Tuning the band gap of GeTe (single layer) by share of Te replaced by S

GeTe (single layer): vary share of Te replaced by S until the band gap is 1.141 eV (tolerance 0.040 eV). Calculated with PBE using VASP. Runs are available only at 0, 16.7, 50, 83.3 and 100 %.

Start at 16.7 %. Result: 0.968 eV. Below target, direction unknown from one point. Second run at 0 % gives 0.877 eV. From a linear fit to the last two runs, target near 48 %. Closest setting 50 % gives 1.120 eV. This is within the tolerance around the target of 1.141 eV, so the search ends here after three runs.